### Which biaxial strain in the (0001) plane gives the wanted maximum zone-centre phonon frequency without LO shift for SiSn3O8 (R-3)

For SiSn3O8 (R-3), I need the biaxial strain in the (0001) plane that brings the maximum zone-centre phonon frequency without LO shift to 699.66 cm⁻¹, within 1.00 cm⁻¹. The runs use PBEsol in VASP. Only 0, +0.8, +1.6 and +2.4 % can be computed, so I stay with those.

At 0 % the result is 708.25 cm⁻¹.

I started at one end of the available settings and the value was too high. Every remaining setting lies on one side. With +0.8 % the value is 700.09 cm⁻¹. That is within the tolerance, so I stop here.